### Searching niobium-doped crystals for a target maximum gap near the Fermi level

We search 11 niobium-doped crystals for a maximum gap near the Fermi level of 0.63 eV, with a tolerance of 0.09 eV. Candidates are calculated one by one using r2SCAN in the unnamed plane-wave code. Earlier calculations give the distance to the site's neighbours for every candidate. These values are collected in the following table.

| candidate | crystal structure | defect | mean distance to neighbours (Å) |
|---|---|---|---|
| Zr3HfO8 | I-42m | Nb-doped, cell of 48 atoms | 2.00 |
| BiVO4 | I4_1/amd | Nb-doped, cell of 36 atoms | 1.84 |
| TaAlO4 | Pbcn | Nb-doped, cell of 48 atoms | 2.01 |
| ZrTiO4 | C2/m | Nb-doped, cell of 36 atoms | 1.97 |
| LaTa2AgO7 | I-4m2 | Nb-doped, cell of 44 atoms | 2.01 |
| CaTa4O11 | P6_322 | Nb-doped, cell of 32 atoms | 1.99 |
| GeO2 | rutile | Nb-doped, cell of 24 atoms | 2.01 |
| La2Ti2O7 | Fd-3m | Nb-doped, cell of 44 atoms | 2.00 |
| ZnGeAs2 | I-42d | Nb-doped, cell of 40 atoms | 2.50 |
| Ba2SnO4 | I4/mmm | Nb-doped, cell of 35 atoms | 2.07 |
| CdSnO3 | R32 | Nb-doped, cell of 40 atoms | 2.02 |

The search is guided by earlier results for niobium-doped crystals: where the distance to the site's neighbours is larger, the maximum gap near the Fermi level is mostly smaller.

The first candidate is Nb-doped Ba2SnO4. Its maximum gap near the Fermi level comes out as 3.38 eV.

Since the value is above the target, the next choice is Nb-doped ZnGeAs2, whose distance to the site's neighbours is larger at 2.50 Å. The result is 0.60 eV.

The search ends with this crystal, which meets the target after two runs.